Which strain along [110] under uniaxial stress gives CuPd (CsCl type) a uniaxial stress of 1.5 GPa? We accept results within 0.2 GPa. The calculations use VASP with PBEsol. Only a fixed set of settings can be used. These are -2, -1, +1 and +2 %.

We start at −2 %. The result is −2.2 GPa. The last run gives a value that is too low. The next setting follows from the fact that more stretching needs more tensile stress. It is +1 %, and it gives 1.4 GPa. That is within the tolerance, so the search stops here.